# On the pressure required for a given density of TaSe2 (P6_3/mmc)

To find the pressure at which TaSe2 (P6_3/mmc) has a density of 9.19 g/cm³ (within 0.03 g/cm³), I ran a series of LDA calculations in GPAW 26.7.0. It should be said that the calculations are restricted to 0, 1, 2 and 4 GPa.

At 4 GPa, the calculation gives 9.60 g/cm³.

Because pressure raises the density, and the current value is too high, the appropriate next step is 2 GPa. The run there gives 9.34 g/cm³.

Linearly, the target would be reached at about 0.8 GPa. The nearest setting available is 1 GPa, and it yields 9.18 g/cm³.

The search ends here, with 9.18 g/cm³ at 1 GPa, after three runs.